**Selection of a crystal from crystals that contain aluminium by its band gap**

The question is which of 10 crystals that contain aluminium has a band gap of 2.25 eV, within 0.09 eV. The band gap is calculated with LDA in GPAW, one candidate at a time. Structures were not relaxed in this step. They had been relaxed beforehand with PBE. The table lists the known mean atomic mass of each candidate.

```
candidate   structure  mean atomic mass (u)
La2LuAlO6      P4/mmm                 57.58
AlGa2InO6          R3                 37.72
GaAlP2            R3m                 39.66
Al5Cu4Au         C2/m                 58.61
LuAl6GaO12         R3                 29.93
AlGaPN           P3m1                 35.42
AlInAsP            Pm                 61.92
AlGa4InN6          Cm                 42.06
Al4NiPt          I422                 60.28
Al2GaNi4Ge     P4/mmm                 53.89
```

The choice of candidates relies on earlier results for crystals that contain aluminium. There, the band gap mostly falls as the mean atomic mass rises. Those with a higher mean atomic mass mostly have a smaller band gap.

The first candidate is AlGa4InN6. Its band gap comes out as 1.61 eV. Since the value is too low, AlGa2InO6 follows. Its mean atomic mass of 37.72 u is lower. The calculation gives 2.29 eV. This crystal is the one sought. The search ends after two runs.